The search covers 9 crystals of space group P2/m, with a density of 7.134 g/cm³, within 0.200 g/cm³, as the aim. One candidate at a time is calculated with SCAN in VASP 6.6.1.

The mean atomic mass of each candidate is already known and is listed below.

```
candidate    mean atomic mass (u)
NbMo3N4                      54.6
LuYO3                        62.4
WMo3                        117.9
ScAl2InN4                    33.7
TiMo3N4                      49.0
ZrMo3N4                      54.4
AlAgPt2Mo12                 104.8
AlCu2Pt                      87.3
HfMo3N4                      65.3
```

Since earlier results for crystals of space group P2/m mostly pair a higher mean atomic mass with a higher density, the search is steered accordingly. The calculation for NbMo3N4, taken first, yields 8.886 g/cm³. Too high. Moving to a lower mean atomic mass, the next candidate is ScAl2InN4 (33.7 u), which gives 5.553 g/cm³. A straight line through the last two results puts the target at a mean atomic mass of about 43.6 u. Of the crystals left, TiMo3N4 comes nearest, at 49.0 u, and gives 8.262 g/cm³. After three runs, the search closes without a match. The guiding rule and the data gathered point to a mean atomic mass between 33.7 u and 49.0 u, but none of the remaining candidates lies there. The nearest value obtained was that of TiMo3N4, at 8.262 g/cm³.